This search looked for a crystal among 8 crystals that contain iodine whose elastic constant C11 was 54.92 GPa to within 3.00 GPa. Each candidate was calculated separately with LDA in GPAW.

Earlier calculations had already given volume per atom for every candidate. These values are listed below.

| candidate | structure | volume per atom (Å³) |
|---|---|---|
| CsKHI | P4mm | 38.807 |
| Ba2PI | R-3m | 37.686 |
| HfPI | P3m1 | 25.213 |
| Be2AsI | P3m1 | 20.695 |
| CsPbI3 | cubic perovskite | 46.073 |
| ZrPI | P3m1 | 25.412 |
| Mg2PI | R-3m | 22.436 |
| RbPbI3 | cubic perovskite | 45.918 |

Among crystals that contain iodine, a larger volume per atom had mostly gone with a lower elastic constant C11 in earlier results, and the choice was guided by this.

1. For the first candidate, RbPbI3, the calculated elastic constant C11 was 50.51 GPa.
2. To bring the value up toward the target, CsKHI was taken next for its smaller volume per atom of 38.807 Å³. The result was 20.03 GPa.
3. With CsKHI, the value went the wrong way despite the rule of thumb, so volume per atom was not the only factor. The search was continued. Being too low, the value called for a crystal with a smaller volume per atom. ZrPI, at 25.412 Å³, was chosen and gave 101.12 GPa.
4. The value was too high. The search moved to a larger volume per atom with Ba2PI (37.686 Å³), which gave 56.83 GPa.

With a result within the tolerance around the target of 54.92 GPa, this crystal was taken as the match after four runs.